Here the goal is a formation energy of -2.5255 eV/atom, to within 0.1000 eV/atom, and the candidates are 12 crystals of space group I-4m2. Using r2SCAN in the unnamed code, we calculate them one at a time. Previous calculations provide a starting point: the mean nearest-neighbour distance of each candidate, shown here.

| candidate | mean nearest-neighbour distance (Å) |
|---|---|
| MgZn4S5 | 2.3487 |
| AlGa4Sb5 | 2.6585 |
| TiWO4 | 1.9525 |
| GaIn2SbAs2 | 2.6103 |
| CuAg2Sn | 2.8748 |
| AlGaSbP | 2.4717 |
| GeAs2Te2S2 | 2.6864 |
| Ga3SbAs2 | 2.5030 |
| TiWC | 2.0461 |
| Cd5TeS4 | 2.5829 |
| Cs2TeSeO8 | 1.9635 |
| Ti2SiSnO8 | 1.8027 |

For crystals of space group I-4m2, earlier results show that mean nearest-neighbour distance and formation energy tend to rise together: a larger mean nearest-neighbour distance mostly means a higher formation energy. We use this to pick the next candidate.

We start with AlGa4Sb5, which comes out at -0.2367 eV/atom. That is too high, so the next pick has a smaller mean nearest-neighbour distance: Ti2SiSnO8, at 1.8027 Å. It gives -2.5740 eV/atom. That matches the target of -2.5255 eV/atom, so this crystal is the one the search was after.